Dependence of the in-plane stress of CdGeSb2Se5 (P3m1) on the biaxial strain in the (0001) plane and choice of a working point

Target: an in-plane stress of 0.95 GPa for CdGeSb2Se5 (P3m1), within 0.09 GPa, reached by adjusting the biaxial strain in the (0001) plane. Method: rev-vdW-DF2, in Quantum ESPRESSO. Calculations are available only at the following settings: -1, -0.5, +0.5 and +1 %.

Starting at -0.5 %, the result is -0.45 GPa. The value so far is too low. Since more stretching needs more tensile stress, the next run moves to +0.5 %, which gives 0.44 GPa. A linear estimate from the last two points puts the target near +1.07 %, so the run is made at +1 %, the closest setting available, and gives 0.90 GPa. That is within the tolerance, and no further run is needed.